Here the task is to tune the pressure until the lattice parameter a of Co2Ge (P6_3/mmc) is 3.9006 Å, within 0.0040 Å. The runs are done with PBEsol in VASP 6.6.1. The settings you can choose from are 0, 5, 10 and 20 GPa, and nothing in between can be run.

At 20 GPa, the first calculation gives 3.8612 Å.
At this point the result is too low, and pressure usually shortens the lattice parameters. The search therefore continues with 10 GPa, which yields 3.9010 Å.
That meets the target of 3.9006 Å within the tolerance, and the search ends.
For exactly 3.9006 Å, interpolating between the runs gives a setting of about 10.10 GPa.